For Ca3WO6 (R-3), we search for the pressure that yields a density of 4.97 g/cm³, allowing a deviation of 0.03 g/cm³. Each trial is a calculation with PBEsol in SIESTA 5.4.2. The settings available for the runs are limited to 0, 4, 8 and 16 GPa.

Starting at 16 GPa, we obtain 5.36 g/cm³. The result up to this point is too high. It is known that pressure raises the density, so the setting has to be shifted accordingly, and with 4 GPa the calculation gives 4.97 g/cm³. This lies within the tolerance of the target, so the search ends here.